Search over pressure for the lattice parameter b of HfMoO5 (C2)

Calculations with PBE in SIESTA were used to find the pressure at which the lattice parameter b of HfMoO5 (C2) came to 4.8664 Å, to within 0.0060 Å. Runs were available for 0, 2, 4 and 8 GPa, and only for these.

At 0 GPa, the starting point, the result was 4.9391 Å. The value so far was too high. Because pressure usually shortens the lattice parameters, the next run used 2 GPa, which gave 4.8990 Å.

Taking a straight line through the previous two runs, the target lay at about 3.6 GPa. 4 GPa was the nearest setting available and gave 4.8645 Å. The result lay within the tolerance of the target, so no further runs were made.